Calculations with PBEsol in Quantum ESPRESSO 7.5 tell us at which biaxial strain in the (001) plane the minimum direct gap of LaYAl2O6 (I-42m) equals 3.69 eV within 0.01 eV. Only the settings 0, +0.8, +1.6 and +2.4 % are available for a run, and the search stays within them.

The first run, at +2.4 %, gives 3.82 eV.

The search starts at the end of the available range, but the value there is too high. As a result, every remaining candidate lies on one side, and +0.8 % comes next. It yields 3.69 eV.

With 3.69 eV at +0.8 %, the result lies close enough to 3.69 eV, and the search ends after two runs.